## Screening crystals with the Heusler structure by bulk modulus

We are looking among 10 crystals with the Heusler structure for one with a bulk modulus of 36.17 GPa, give or take 5.00 GPa. Candidates are calculated one by one with PET-OMat-S in UPET.

The mean nearest-neighbour distance for each candidate is already known from earlier calculations:

```json
[
  {"candidate": "Ga2CoCu", "mean nearest-neighbour distance (Å)": 2.552},
  {"candidate": "Mn2FeCo", "mean nearest-neighbour distance (Å)": 2.445},
  {"candidate": "LiNi2Si", "mean nearest-neighbour distance (Å)": 2.393},
  {"candidate": "AlCo2Ru", "mean nearest-neighbour distance (Å)": 2.529},
  {"candidate": "In2NiAg", "mean nearest-neighbour distance (Å)": 2.865},
  {"candidate": "Ti2FeCo", "mean nearest-neighbour distance (Å)": 2.569},
  {"candidate": "LiNi2Ge", "mean nearest-neighbour distance (Å)": 2.454},
  {"candidate": "Ac2ZnPb", "mean nearest-neighbour distance (Å)": 3.516},
  {"candidate": "LiNi2Sn", "mean nearest-neighbour distance (Å)": 2.593},
  {"candidate": "Li2TlAg", "mean nearest-neighbour distance (Å)": 2.861}
]
```

The choice is guided by earlier results for crystals with the Heusler structure, where a larger mean nearest-neighbour distance usually came with a lower bulk modulus.

We start with In2NiAg. Its bulk modulus is 80.22 GPa.

Above target, so on to Ac2ZnPb, where the mean nearest-neighbour distance is larger (3.516 Å). It gives 36.49 GPa.

This crystal fits the requirement, which wraps up the search after two runs.